## Finding the pressure that gives B2PN (P3m1) the wanted lattice parameter c

Goal: the pressure that brings the lattice parameter c of B2PN (P3m1) to 4.850 Å, within 0.001 Å. Each run is a calculation with PET-OMat-S in UPET 0.3.1. The calculations can be set up at 0, 1.5, 3 and 4.5 GPa, and at no other settings.

First run: at 0 GPa, the value is 4.876 Å. The value so far is too high. Since pressure usually shortens the lattice parameters, the next run moves to 3 GPa, which gives 4.859 Å. A linear estimate from the last two points puts the target near 4.6 GPa. I run at 4.5 GPa, the closest setting, and get 4.850 Å. This meets the target of 4.850 Å within the tolerance, which ends the search.